Finding the biaxial strain in its plane that gives YCl3 (single layer) the wanted mean nearest-neighbour distance

At which biaxial strain in its plane does the mean nearest-neighbour distance of YCl3 (single layer) reach 2.6623 Å, within 0.0010 Å? To answer this I ran calculations with PBE in VASP 6.6.1. As it stands, we can compute results at -1.5, -0.75, 0, +0.75 and +1.5 % and at no other settings.

A first run at 0 % gave a value of 2.6562 Å. It is known that stretching a crystal usually moves its atoms apart. As the value was too low, the next run used +1.5 %, and the result was 2.6651 Å. A linear estimate based on the last two runs gives about +1.03 %, so I took the nearest available setting, +0.75 %. It gave 2.6603 Å. The target of 2.6623 Å falls between the results for the neighbouring settings +0.75 % and +1.5 %. Since neither result is within the tolerance, no setting qualifies. The best available is +0.75 %, with 2.6603 Å, and a linear estimate between the two results gives about +1.06 %.